RbSr3AsSe2 (P4/mmm) and the biaxial strain in the (001) plane needed for a target density

This search asks which biaxial strain in the (001) plane gives RbSr3AsSe2 (P4/mmm) a density of 3.756 g/cm³, to within 0.010 g/cm³. Each step is a PET-OMat-S calculation in UPET. We can compute the crystal only at -3, -2, -1 and 0 %.

A first calculation at −3 % yields 3.863 g/cm³. The value so far is too high. Since stretching a crystal usually lowers its density, the next run moves to −2 %, which gives 3.794 g/cm³. Fitting a straight line to the last two runs, we expect the target at about −1.4 %. The run at −1 %, the nearest setting, returns 3.727 g/cm³. No setting meets the target. The neighbours −2 % and −1 % bracket 3.756 g/cm³, but both miss it by more than the tolerance allows. Of the two, −1 % comes closest with 3.727 g/cm³, and a straight line between them crosses the target near −1.4 %.